### Setting the volume per atom of ZnCu2SiTe4 (I-42m) through the biaxial strain in the (110) plane

At what biaxial strain in the (110) plane does the volume per atom of ZnCu2SiTe4 (I-42m) reach 25.60 Å³, to within 0.09 Å³? This is answered with a series of PBEsol calculations in VASP. The workflow supports runs at the following settings only: -3, -1.5, 0, +1.5 and +3 %.

The first run, at +1.5 %, gives 26.52 Å³. At this point the result is too high. It is known that stretching a crystal usually gives it more volume, so the search moves to −1.5 %, obtaining 25.58 Å³. That is within the tolerance of the target value, and no further runs are needed.